### Poisson's ratio of BaS (rock salt) as a function of biaxial strain in the (001) plane

Calculations with PBEsol in Quantum ESPRESSO were used to find the biaxial strain in the (001) plane that brings the Poisson's ratio of BaS (rock salt) to 0.257 within 0.002. Within this data set, the setting takes the values -2, -1, 0, +1 and +2 % only.

Starting at -2 %, the calculation gives 0.280. A value that is too high at the very end of the range leaves only the settings on one side to be tried, and the search accordingly moved to -1 %, where the result was 0.270. Drawing a straight line through the last two points places the target at about +0.3 %. The run at 0 %, the nearest available setting, gives 0.261. The last step went in the right direction but not far enough, so the next run was made further on, at +1 %. It gives 0.251. Between the adjacent settings 0 % and +1 % the result passes the target of 0.257, but at neither setting is it within the tolerance. The best available setting is 0 % (0.261). Interpolating linearly gives approximately +0.4 %.